The goal is a mean nearest-neighbour distance of 1.6059 Å, within 0.0300 Å. There are 12 crystals of space group P3m1 to choose from, and each is calculated with PBE in GPAW only when needed.

Below, the known mean atomic mass of each candidate is listed:

```
candidate,mean atomic mass (u)
Zn2CuO3,40.4
NiCuRh,75.0
NaPTeSe,65.1
ZrHf2TiC2N2,68.5
AlB2N3,15.1
CdHgS2,94.3
BaSiBH,44.3
ZnSnTeSe,97.7
CdZnS2,60.5
NbCrCN,42.7
Ti5TaC4,46.8
Li18Si5Ge3,18.6
```

To pick the next candidate, we use a trend seen in earlier results for crystals of space group P3m1: a higher mean atomic mass mostly comes with a larger mean nearest-neighbour distance. The first candidate is NbCrCN, with a mean nearest-neighbour distance of 2.1027 Å. With the value above the target, AlB2N3 is chosen for its lower mean atomic mass of 15.1 u. It yields 1.5985 Å. The search among the candidates therefore ends with this crystal, whose result lies within the tolerance.